Which of 11 crystals that contain tellurium has a shear modulus of 38 GPa, within 1 GPa? This is answered by calculating the shear modulus of one candidate at a time, with PBEsol in VASP. Listed below is the volume per atom for each candidate, known from calculations carried out earlier.

| candidate | volume per atom (Å³) |
|---|---|
| Ba2MnTeO6 (Fm-3m) | 13.618 |
| GaInCdTe4 (I-4) | 32.644 |
| MgCd3Te4 (P-4m2) | 34.005 |
| PdPtTe4 (P2_1/c) | 23.779 |
| Be2Cd2TeSe3 (P3m1) | 23.686 |
| CdHg4Te5 (Imm2) | 34.540 |
| HfGeTe (P4/nmm) | 20.679 |
| Sc2Ag2TeSe3 (Fmm2) | 27.974 |
| Cd4TeS3 (Cm) | 26.959 |
| PdTe (rock salt) | 20.867 |
| HgPb3Te3S (Pmm2) | 31.224 |

Among crystals that contain tellurium, earlier results suggest that the shear modulus mostly falls as the volume per atom rises. The search uses this to choose the next candidate.

The first candidate is Sc2Ag2TeSe3, and its shear modulus comes out as 6 GPa.

The last result is too low, so a crystal with a smaller volume per atom is next: Ba2MnTeO6, whose volume per atom is 13.618 Å³. It gives 38 GPa.

This crystal fits the search, and no further candidates are needed.